### Selection by mean nearest-neighbour distance from crystals of two elements

Among 14 crystals of two elements, which one has a mean nearest-neighbour distance of 2.4579 Å to within 0.0200 Å? I find out by calculating candidates one by one with PBEsol, in VASP 6.6.1.

Each candidate's mean atomic mass is given below. These values are known before the search starts.

| candidate | structure | mean atomic mass (u) |
|---|---|---|
| HfTa | C2/m | 179.7 |
| SiGe2 | P3m1 | 57.8 |
| PdPt3 | I4/mmm | 172.9 |
| AlRu3 | Immm | 82.5 |
| Ba2Ge3 | Imm2 | 98.5 |
| Ag3Sn4 | Amm2 | 114.1 |
| CuAg | R-3m | 85.7 |
| CoCu5 | R-3m | 62.8 |
| InTe | P6_3/mmc | 121.2 |
| Ta3Cu2 | I4/mmm | 134.0 |
| PtBi2 | P31m | 204.3 |
| CrNi4 | I4/m | 57.4 |
| TiIn | P4/mmm | 81.3 |
| CeO | rock salt | 78.1 |

Earlier results for crystals of two elements show that those with a higher mean atomic mass mostly have a larger mean nearest-neighbour distance, and I use this to guide the choice. The first candidate is CrNi4, and its mean nearest-neighbour distance comes out as 2.4318 Å. That is too low, so I turn to a crystal with a higher mean atomic mass: CoCu5, whose mean atomic mass is 62.8 u. It gives 2.3451 Å. This goes against the rule: CoCu5 lies further from the target than before. So mean atomic mass alone does not settle the matter, and I continue. To bring the value up I take CuAg, whose mean atomic mass of 85.7 u is higher. It yields 2.6872 Å. From the last two results, a straight line points to a mean atomic mass of about 70.4 u. I take CeO, whose mean atomic mass of 78.1 u is the closest remaining, and get 2.4572 Å. This is the crystal I was looking for.